At which biaxial strain in the (0001) plane would the volume per atom of HfMo2N3 (P-6m2) come to 10.45 Å³, within 0.03 Å³? This was determined by PET-MAD-S 1.6 calculations in UPET. Only the settings -2.4, -1.2, 0, +1.2 and +2.4 % were available for the runs.

At 0 %, the first run gave 10.64 Å³. The run left the value too high. As stretching a crystal usually gives it more volume, the setting was moved to -2.4 %, and the result was 10.30 Å³.

The last two runs, joined by a straight line, pointed to about -1.3 %. At -1.2 %, the closest available setting, the result was 10.47 Å³. This value was accepted as within the tolerance, which ended the search.